Crystals that contain arsenic screened for a target maximum zone-centre phonon frequency without LO shift

This memo describes a search among 10 crystals that contain arsenic for a crystal whose maximum zone-centre phonon frequency without LO shift is 534.8 cm⁻¹, within 20.0 cm⁻¹. Each candidate is calculated in turn with PET-MAD-S 1.6 in UPET 0.3.1. Earlier calculations give the bulk modulus of each candidate, as listed below.

| candidate | structure | bulk modulus (GPa) |
|---|---|---|
| In5As2P2N | R3m | 67 |
| Al6SbAs3N2 | P3m1 | 82 |
| In2BAsP2 | Cm | 80 |
| AlGa2SbAs2 | Cm | 61 |
| Zr2Hf2AsC3 | R-3m | 185 |
| In3SbAs2 | P2/m | 59 |
| In3As2P | Cmc2_1 | 59 |
| Al2AsP | R3m | 73 |
| CaCuAs | P4/nmm | 61 |
| Ga2SbAsN2 | P3m1 | 85 |

Since earlier results for crystals that contain arsenic mostly pair a higher bulk modulus with a higher maximum zone-centre phonon frequency without LO shift, the bulk modulus of each candidate serves as a guide to its maximum zone-centre phonon frequency without LO shift.

1. First, In3As2P is calculated, giving 311.4 cm⁻¹.
2. That is too low. A candidate with a higher bulk modulus is needed, so Ga2SbAsN2 (85 GPa) comes next and gives 547.0 cm⁻¹.

That value is close enough to 534.8 cm⁻¹, so this crystal is the one sought, found after two runs.